Calculations with LDA in GPAW 26.7.0 were used to find the biaxial strain in the (001) plane at which V3Ge (Pm-3n) has a mean nearest-neighbour distance of 2.2876 Å, within 0.0060 Å. The settings at which runs are possible are limited to -4.5, -3, -1.5 and 0 %.

First, a run at 0 % was made, giving 2.4013 Å. The run so far gave a value that is too high, and stretching a crystal usually moves its atoms apart. This points towards -3 %, which was run next and gave 2.3127 Å.

A straight line through the last two results gives about -3.8 % for the target. The nearest available setting is -4.5 %, which gave 2.2849 Å. This lies within the tolerance, and the search was stopped after three runs.

The table below gives every run mentioned above, in the sequence in which it was carried out.

\begin{tabular}{lr}
\hline
strain (\%) & mean nearest-neighbour distance (Å) \\
\hline
0 & 2.4013 \\
-3 & 2.3127 \\
-4.5 & 2.2849 \\
\hline
\end{tabular}